**Worked example: the biaxial strain in the (0001) plane at which FePd (R-3m) reaches a given maximum atomic spin moment**

Here the biaxial strain in the (0001) plane is varied until the maximum atomic spin moment of FePd (R-3m) lies within 0.004 μB of 2.795 μB. Every run uses PBEsol and the program GPAW 26.7.0. The settings at which a run can be made are -3, -2, -1 and 0 %, and none besides.

Starting at 0 %, the result is 2.848 μB. The opening run, at an extreme setting, gave too high a value. That leaves settings on a single side. Next is -2 %, with a result of 2.794 μB. The value is now close enough to 2.795 μB, and no further runs are needed.